Calculations with SevenNet-l3i5 in SevenNet 0.13.0 were performed for one candidate at a time, to identify which of 15 cadmium-doped crystals has a change in volume per atom of 3.452 % within 0.200 %. Earlier calculations give the following values of the distance to the site's neighbours for the candidates.

| candidate | crystal structure | defect | mean distance to neighbours (Å) |
|---|---|---|---|
| Ta6AgAu | Pm-3 | Cd-doped, cell of 32 atoms | 2.96 |
| Ga2Se3 | Cc | Cd-doped, cell of 50 atoms | 2.67 |
| Nb3Sn | Pm-3n | Cd-doped, cell of 32 atoms | 3.02 |
| Al4Bi2O9 | Pbam | Cd-doped, cell of 30 atoms | 2.25 |
| NaScO2 | R-3m | Cd-doped, +4.5% biaxial strain in the (0001) plane, cell of 28 atoms | 2.57 |
| In3SbAsP | P3m1 | Cd-doped, cell of 24 atoms | 2.73 |
| Cu2HgGeS4 | Pmn2_1 | Cd-doped, cell of 32 atoms | 2.58 |
| Li2O | Pnma | Cd-doped, cell of 48 atoms | 2.29 |
| ZnAg2SiO4 | Pc | Cd-doped, cell of 32 atoms | 2.19 |
| SrCu2Sb2 | Cmme | Cd-doped, cell of 30 atoms | 2.79 |
| Zn6SeS5 | P3m1 | Cd-doped, cell of 36 atoms | 2.54 |
| Cr2AlB2 | Cmmm | Cd-doped, cell of 25 atoms | 2.37 |
| In2SbAs | R3m | Cd-doped, cell of 28 atoms | 2.75 |
| V3Al | Pm-3n | Cd-doped, cell of 32 atoms | 2.78 |
| GaAs | I-4m2 | Cd-doped, −3% biaxial strain in the (001) plane, cell of 32 atoms | 2.59 |

For cadmium-doped crystals, earlier results indicate that the change in volume per atom tends to be smaller when the distance to the site's neighbours is larger. This was used to select the next candidate. The first candidate is Cd-doped V3Al, with a change in volume per atom of 1.369 %. The value lies below the target. Cd-doped Zn6SeS5, whose distance to the site's neighbours is smaller at 2.54 Å, was calculated next and gives 1.469 %. The result is too low. The next candidate, Cd-doped Li2O, has a smaller distance to the site's neighbours (2.29 Å) and gives 5.080 %. From a straight line through the previous two results, the target corresponds to a distance to the site's neighbours of about 2.40 Å. Cd-doped Cr2AlB2, at 2.37 Å, is nearest among those left. Its result is 3.489 %. This crystal meets the criterion, and the search stops here.